The question is which of 15 crystals that contain indium comes within 0.030 Å of a mean nearest-neighbour distance of 1.433 Å. Calculations with MACE-MPA-0 in MACE check one candidate at a time.

For every candidate, the mean atomic mass is known in advance:

| candidate | structure | mean atomic mass (u) |
|---|---|---|
| GaInSbAs | Cm | 95 |
| Cr4InAgSe8 | F-43m | 76 |
| Mn2AlInCo4 | R-3m | 61 |
| LiInSe2 | I-42d | 70 |
| Al2Ga2InAs2P3 | Cm | 55 |
| AlIn2Sb2As | I-4m2 | 96 |
| AlInBi2 | R-3m | 140 |
| Ga2In2Sb3As | Amm2 | 101 |
| InFeH2O4 | Pm | 30 |
| InPt2Ir | P4/mmm | 174 |
| GaIn2As2P | Cm | 80 |
| Al2InAs3 | P3m1 | 66 |
| Al2Ga3InP6 | C2 | 47 |
| Y2Sc4Al3GaIn2N12 | C2 | 38 |
| Ga3InBiAs3 | Amm2 | 95 |

Among crystals that contain indium, earlier results show that a higher mean atomic mass mostly goes with a larger mean nearest-neighbour distance. This guides the choice.

1. For Al2Ga3InP6, the first candidate, the calculation gives 2.399 Å.
2. The value is too high. Next comes InFeH2O4, with a lower mean atomic mass of 30 u, and it gives 1.429 Å.

This crystal meets the target of 1.433 Å. The search ends after two runs.